## A worked example: setting the lattice parameter c of SiO2 (P3_121) through the share of Si replaced by Ti

We wish to determine the share of Si replaced by Ti that brings the lattice parameter c of SiO2 (P3_121) to 6.102 Å, to within 0.040 Å. The calculations are made in the unnamed plane-wave code with PBE. In the present case, a calculation can be run at 0, 33.3, 66.7 and 100 % only.

A first calculation is made at 0 %. The result is 5.511 Å.

With the first run at an end of the range and its result too low, the remaining candidates lie on one side. 66.7 % is run next and gives 6.075 Å. The value agrees with the target of 6.102 Å within the tolerance, which concludes the search after two runs.